# On the biaxial strain in the (0001) plane required for a given Fermi velocity of VN (NiAs type)

The aim is to find the biaxial strain in the (0001) plane at which the Fermi velocity of VN (NiAs type) equals 2.793 ×10⁵ m/s, within a tolerance of 0.005 ×10⁵ m/s. The calculations use LDA in FLEUR. These calculations start from structures that had already been relaxed with PBEsol. The set of settings at which calculations were possible is limited to -1, -0.5, 0, +0.5 and +1 %.

At +1 %, the initial run yields 2.887 ×10⁵ m/s. A value that is too high at an extreme setting leaves only one direction open. Accordingly, 0 % was examined next, and it gave 2.832 ×10⁵ m/s. A straight line through the preceding two runs meets the target at approximately -0.71 %. Since -0.5 % is the nearest setting available, the calculation is made there, giving 2.807 ×10⁵ m/s. A linear estimate from the last two runs places the target near -0.78 %. The closest setting that can be used is -1 %, and there the value is 2.783 ×10⁵ m/s. Between the adjacent settings -1 % and -0.5 % the result passes the target of 2.793 ×10⁵ m/s, but neither lies within the tolerance. The nearest result is that of -1 %, namely 2.783 ×10⁵ m/s. By linear interpolation, the target would be reached at about -0.79 %.